**Finding the right maximum zone-centre phonon frequency without LO shift among crystals that contain tantalum**

The goal was to find, among 9 crystals that contain tantalum, a crystal with a maximum zone-centre phonon frequency without LO shift of 848 cm⁻¹, give or take 10 cm⁻¹. Candidates were calculated one by one with MACE-MPA-0+D3(BJ) in MACE 0.3.16. Below are the candidates together with their volume per atom, as found in earlier calculations.

| candidate | volume per atom (Å³) |
|---|---|
| LaYTa2O8 (C2) | 13.08 |
| TaSbO4 (Cmmm) | 13.84 |
| LaScTa2O8 (Cm) | 13.48 |
| CaTaBiO6 (F-43m) | 14.87 |
| TaNb2P3 (Cm) | 15.06 |
| NaLiTa2O6 (Fm-3m) | 12.37 |
| CaTaVO6 (F-43m) | 12.71 |
| TaNbTl2O6 (P4/mmm) | 13.55 |
| SrLaTaZnO6 (F-43m) | 12.90 |

This rule held for crystals that contain tantalum in earlier results: those with a larger volume per atom mostly had a lower maximum zone-centre phonon frequency without LO shift. It shaped the order of the search.

The first candidate was CaTaVO6, with a maximum zone-centre phonon frequency without LO shift of 929 cm⁻¹. Too high, and the search moved to a larger volume per atom, choosing SrLaTaZnO6 (12.90 Å³), which gave 854 cm⁻¹. With that result, the search had found its crystal after two runs.